**Screening crystals of space group R3m for a target elastic constant C11**

This search covers 9 crystals of space group R3m. We seek an elastic constant C11 of 80.0 GPa within 4.0 GPa. Each candidate is calculated in turn with MACE-MPA-0 in MACE 0.3.16.

The table lists the mean nearest-neighbour distance of each candidate, taken from earlier calculations.

| candidate | mean nearest-neighbour distance (Å) |
|---|---|
| Al3In2Sb4As | 2.6821 |
| CdCuO2 | 2.0410 |
| Zn4CdO5 | 2.0147 |
| Ni2Cu3AgSn2 | 2.6021 |
| GaBiSbAs | 2.9025 |
| AlGa3Sb3As | 2.6056 |
| NaAgBrCl | 2.8648 |
| Cr3PO7 | 1.7499 |
| Al5P3N2 | 2.1192 |

The choice follows a trend from earlier results for crystals of space group R3m: where the mean nearest-neighbour distance is larger, the elastic constant C11 is mostly lower. The first candidate is AlGa3Sb3As. Its elastic constant C11 comes out at 91.0 GPa. Since the value is too high, we try Al3In2Sb4As. Its mean nearest-neighbour distance of 2.6821 Å is larger. The result is 79.2 GPa. The tolerance is met. The search is complete after two runs.